Target: an electron affinity of 3.915 eV, within 0.080 eV. Candidates: 10 films with (010) faces that contain hydrogen. Method: PBEsol in GPAW, one candidate at a time. The table lists the band gap of each candidate from earlier calculations.

| candidate | crystal structure | film | band gap (eV) |
|---|---|---|---|
| CaH2(010) | Pnma | 5.3 Å | 3.16 |
| Sr2Ca2H7F(010) | – | 14 Å, F at the surface | 2.74 |
| NaHS(010) | P2_1/m | 9.0 Å | 3.13 |
| CsHClF(010) | Ima2 | 3.4 Å | 5.04 |
| AlH3(010) | Pnnm | 3.7 Å | 3.07 |
| NaAgH2F4(010) | C2/m | 7.0 Å | 2.77 |
| Si3GeH(010) | – | 13 Å, H-capped, H at the surface | 0.50 |
| Sr2Ca2H7Br(010) | – | 14 Å, Br at the surface | 2.98 |
| Ca2HF3(010) | – | 7 Å, H at the surface | 4.65 |
| Sr2Ca2H7Cl(010) | – | 14 Å, Cl at the surface | 2.96 |

Earlier results for films with (010) faces that contain hydrogen show that those with a larger band gap mostly have a smaller electron affinity. This guides the choice.

The first candidate is CaH2(010). Its electron affinity comes out as 1.153 eV. Below the target, so we move to a smaller band gap. Si3GeH(010) has 0.50 eV and gives 3.899 eV. This is the crystal the search looked for.